Calculations with MACE-MPA-0 in MACE 0.3.16 were run to find the strain along [111] under uniaxial stress that brings the uniaxial stress of AlSb (zinc blende) to 0.444 GPa, within 0.080 GPa. At present, runs can be set up at -1, -0.5, +0.5 and +1 % only.

At -1 %, the first run gives -0.818 GPa. It is known that more stretching needs more tensile stress. As the current value is too low, the next setting is +0.5 %, and it gives 0.404 GPa. That is close enough to 0.444 GPa, so the search stops after two runs.